This entry records a search over strain along the line at right angles to a shortest lattice vector under uniaxial stress for CdSn3O4 (single layer). The target is a minimum direct gap of 1.97 eV, within 0.01 eV, and each run is an LDA calculation in SIESTA. The available runs cover -2, -1, 0, +1 and +2 % and nothing in between.

At 0 % the result is 1.93 eV. The result lies below the target. I do not yet know which way to go, so I try +2 %, which gives 1.99 eV. Drawing a straight line through the last two results puts the target at about +1.3 %. At +1 %, the nearest setting I can use, the result is 1.96 eV. This result meets the target within the tolerance, and three runs were enough.